This search looked for the shear strain between [100] and [010] at which Al4Ga2Sb3As3 (Cm) had a band gap of 0.332 eV, within 0.007 eV. All runs used PBEsol in Quantum ESPRESSO. Only the settings 0, +2.25, +4.5 and +6.75 % were accessible to the calculations.

At 0 %, the first calculation gave 0.354 eV. The opening run sat at one end of the range of settings, and its result was too high. That left settings on one side only, and the run at +4.5 % that followed gave 0.275 eV.

Drawing a straight line through the last two results gave about +1.3 % for the target. The run at +2.25 %, the nearest possible setting, gave 0.331 eV. This met the requirement, and no further runs were made.